Among 15 crystals of four elements, the task is to find one with a maximum zone-centre phonon frequency without LO shift of 190 cm⁻¹, within 30 cm⁻¹. The maximum zone-centre phonon frequency without LO shift is calculated with PET-OMAD-S in UPET 0.3.1, one candidate at a time.

The following table gives the volume per atom of the candidates, based on earlier calculations.

| candidate | structure | volume per atom (Å³) |
|---|---|---|
| MgZn3Te2S2 | P3m1 | 24.371 |
| TiWAsP | Imm2 | 15.179 |
| AlB2SbP2 | P3m1 | 16.506 |
| GaBSbP | R3m | 18.884 |
| Al3Ga3WO12 | R3 | 9.546 |
| Al2BAsN2 | I-4m2 | 11.749 |
| Sc3Al2GaN6 | Cm | 12.421 |
| Y2ScGaN4 | P4mm | 12.572 |
| Pb4TeSe2S | P3m1 | 35.998 |
| AlGa4In3Sb8 | Pm | 30.820 |
| Al2InSbAs2 | I-4m2 | 26.634 |
| Sb2As2Te5Se | Cm | 28.296 |
| GaAuSnS4 | I-4 | 22.920 |
| ZrHf2NbN4 | Cmmm | 11.249 |
| Si3GeSn2N8 | Pm | 12.627 |

Among crystals of four elements, a larger volume per atom has mostly gone together with a lower maximum zone-centre phonon frequency without LO shift in earlier results, and the search uses this to choose the next candidate. We start with AlB2SbP2, which gives 706 cm⁻¹. Since the value is too high, the next choice is AlGa4In3Sb8, with a larger volume per atom of 30.820 Å³. The result is 307 cm⁻¹. From the last two results, a straight line reaches the target at a volume per atom of roughly 35.017 Å³. The remaining candidate closest to this is Pb4TeSe2S, at 35.998 Å³, and it gives 204 cm⁻¹. This crystal meets the requirement, and the search ends here.